Finding the pressure that gives Rb2HgF4 (I4/mmm) a chosen lattice parameter c

Here we search for the pressure that gives Rb2HgF4 (I4/mmm) a lattice parameter c of 13.5858 Å, to within 0.0060 Å. The calculations are done with PET-OMAD-S, using UPET. To answer this, we work with a short list of settings: 0, 0.5, 1, 1.5 and 2 GPa. No other settings can be used for the runs.

To start, we run the calculation at 0.5 GPa. It gives 13.5566 Å. Let us use what we know from physics. The current value is too low, and pressure usually shortens the lattice parameters. That points us toward 0 GPa, and the calculation gives 13.5896 Å. This is within the tolerance, so we stop. In total the search needed two runs.